### Finding a crystal with a set formation energy among crystals of four elements

Goal: find among 16 crystals of four elements a crystal whose formation energy is −2.00 eV/atom, within 0.10 eV/atom. Each candidate was calculated separately with MACE-MPA-0 in MACE.

From earlier calculations we had the following values of volume per atom for the candidates.

```
candidate	volume per atom (Å³)
Ta2CrCN2 (Imm2)	10.093
ZnCu2SiTe4 (Aem2)	27.978
Ca2AlSbO6 (Fm-3m)	11.643
Ba2YCu3O6 (P4/mmm)	15.417
ScTiIn2O6 (I4/m)	12.482
Zr3Si2GeN8 (Pm)	13.975
Sr2ZrRuO6 (P4/mmm)	13.784
GeBiSbTe4 (R3m)	31.313
Sr2ZrGeO6 (Amm2)	13.554
Ca2AlRuO6 (Fm-3m)	11.245
ZrSiPb2O6 (Amm2)	14.140
Mg3ZnSe2S2 (P3m1)	24.375
Li8SnPbO8 (Amm2)	11.281
CaHfAl2O6 (P4/mmm)	9.979
Tl3AsSeS2 (Cm)	30.092
CdPb3Te2S2 (P4/mmm)	30.245
```

The choice followed earlier results for crystals of four elements, in which a larger volume per atom was mostly accompanied by a higher formation energy.

For Ca2AlRuO6, the first candidate, the result was −2.42 eV/atom. The value was below the target. We moved to a larger volume per atom and took ZrSiPb2O6 (14.140 Å³), which gave −2.39 eV/atom. Since the result was too low, we chose Ba2YCu3O6, with a larger volume per atom (15.417 Å³). Its result was −2.02 eV/atom. It was within the tolerance, so this crystal was the one sought and the search stopped.